Out of 13 crystals of space group Pmmm, we look for a crystal whose effective electron mass comes to 0.55 mₑ, allowing 0.02 mₑ. Its effective electron mass is computed candidate by candidate with PBEsol in VASP.

Each candidate's minimum direct gap is available from earlier calculations, and the table that follows sets these values side by side.

<table>
<tr><th>candidate</th><th>minimum direct gap (eV)</th></tr>
<tr><td>MgAgHBr2</td><td>2.222</td></tr>
<tr><td>ZrHfO4</td><td>3.599</td></tr>
<tr><td>BaSrZrTiO6</td><td>2.392</td></tr>
<tr><td>SrHfTiPbO6</td><td>2.371</td></tr>
<tr><td>ZrTi3O8</td><td>1.861</td></tr>
<tr><td>BaZrSnPbO6</td><td>3.224</td></tr>
<tr><td>Sc2AlGaN4</td><td>0.708</td></tr>
<tr><td>YScAl2N4</td><td>0.638</td></tr>
<tr><td>BaMgZrHfO6</td><td>2.058</td></tr>
<tr><td>Cs2SnPbBr3Cl3</td><td>0.833</td></tr>
<tr><td>NaCdHBr2</td><td>2.418</td></tr>
<tr><td>HfTiSi2O8</td><td>1.545</td></tr>
<tr><td>SiSn3O8</td><td>1.067</td></tr>
</table>

Since earlier results for crystals of space group Pmmm show that a larger minimum direct gap mostly goes with a larger effective electron mass, the minimum direct gap of each candidate serves as a guide in choosing which one to try.

The search begins with HfTiSi2O8, which yields 0.81 mₑ. Being above the target, the result points toward a smaller minimum direct gap, so we calculate YScAl2N4 (0.638 eV) and find 0.21 mₑ. If the last two results are joined by a straight line, the target falls at a minimum direct gap of about 1.152 eV. The nearest candidate still available is SiSn3O8, at 1.067 eV, with a result of 0.21 mₑ. At this point the search comes to an end without finding the crystal it was after. Both the guiding rule and the earlier results indicate a minimum direct gap between 1.067 eV and 1.545 eV, but among the candidates not yet tried there is none whose minimum direct gap lies between these bounds. The closest of the computed values was that of HfTiSi2O8, namely 0.81 mₑ.